Finding the biaxial strain in the (10-10) plane at which Sb (R-3m) reaches a given mean nearest-neighbour distance

Runs with PBE in VASP were made to find the biaxial strain in the (10-10) plane at which Sb (R-3m) had a mean nearest-neighbour distance of 2.920 Å, within 0.002 Å. Runs were possible only at the following settings: -3, -2, -1 and 0 %.

A first calculation was made at 0 %. The result was 2.954 Å. The run left the value too high. As stretching a crystal usually moves its atoms apart, the setting was moved to −1 %, and the result was 2.945 Å. The last two runs, joined by a straight line, pointed to about −3.8 %. At −3 %, the closest available setting, the result was 2.921 Å. This was within the tolerance of the target, and the search ended after three runs.

The table below lists every run described above, in the order in which it was carried out.

| strain (%) | mean nearest-neighbour distance (Å) |
|---|---|
| 0 | 2.954 |
| −1 | 2.945 |
| −3 | 2.921 |